We want the biaxial strain in the (10-10) plane that brings the strain normal to the plane of Zr4C3N (R-3m) to -0.396 %, with a tolerance of 0.080 %. To find it, we run calculations with PBE in VASP at several settings. The available settings are limited to -1.6, -0.8, +0.8 and +1.6 %.

Our first try is at -0.8 %, and it comes out at 0.410 %. The value so far is too high. Since a crystal that is stretched in a plane usually gets thinner across it, the next setting should be +0.8 %. It gives -0.400 %. This meets the target of -0.396 % within the tolerance, which took two runs in all. For the record, interpolation between the runs puts exactly -0.396 % at roughly +0.792 %.